**Crystals that contain aluminium screened by Debye temperature**

Among 8 crystals that contain aluminium, one with a Debye temperature of 477.0 K, within 20.0 K, was sought. Each candidate was calculated in turn with PET-OMAD-S in UPET 0.3.1.

Known values of mean atomic mass for the candidates are listed below.

| candidate | structure | mean atomic mass (u) |
|---|---|---|
| AlGaIn4AsP5 | Cm | 65.5 |
| Al2CdS4 | I-4 | 42.1 |
| TaAl2PO8 | P2 | 32.8 |
| Al5Ru | Pmmm | 39.3 |
| AlB12C2 | R-3m | 12.0 |
| AlGa4As5 | Imm2 | 68.0 |
| AlInS3 | Cc | 47.6 |
| AlInAs2 | R3m | 72.9 |

Among crystals that contain aluminium, a higher mean atomic mass mostly went with a lower Debye temperature in earlier results, and the search made use of this.

The first calculation, for AlInS3, gave a Debye temperature of 259.8 K.

Since the value was too low, TaAl2PO8 was calculated next, as its mean atomic mass of 32.8 u was lower. The result was 688.6 K.

A linear estimate from the last two results placed the target near a mean atomic mass of 40.1 u. The closest remaining candidate was Al5Ru, at 39.3 u, which gave 468.7 K.

The value was within the tolerance, so this crystal was taken as the result of the search.